**Screening crystals of space group P-3m1 that contain nitrogen for a prescribed density**

Which of 14 crystals of space group P-3m1 that contain nitrogen has a density of 5.460 g/cm³, within 0.300 g/cm³? Candidates are calculated one at a time with LDA in GPAW 26.7.0.

For all candidates, the mean atomic mass is known in advance, as listed below.

\begin{tabular}{lr}
\hline
candidate & mean atomic mass (u) \\
\hline
Y2CN2O2 & 35.69 \\
Sc2AlN3 & 26.49 \\
Sc2GaN3 & 33.61 \\
TiMo3N4 & 48.97 \\
WMo3N4 & 65.96 \\
Y2InN3 & 55.78 \\
TiMoN2 & 42.96 \\
Ta3WN4 & 97.84 \\
Sc2InN3 & 41.13 \\
Al5InN6 & 27.81 \\
HfMoN2 & 75.61 \\
AlP2N3 & 21.83 \\
Hf2CN4 & 60.72 \\
SrZn2N2 & 49.28 \\
\hline
\end{tabular}

We rely on a trend found in earlier results for crystals of space group P-3m1 that contain nitrogen. A higher mean atomic mass there mostly comes with a higher density. This trend informs which candidate to try.

1. For SrZn2N2, the first candidate, the density is 6.441 g/cm³.
2. This result is too high, so the next candidate should have a lower mean atomic mass. It is Sc2InN3, with a mean atomic mass of 41.13 u, and gives 6.063 g/cm³.
3. A straight line through the last two results puts the target at a mean atomic mass of about 28.13 u. Of the remaining candidates, Al5InN6 comes nearest, with 27.81 u. It gives 5.256 g/cm³.

This crystal is the one that was sought. Its value matches the target of 5.460 g/cm³ within the tolerance.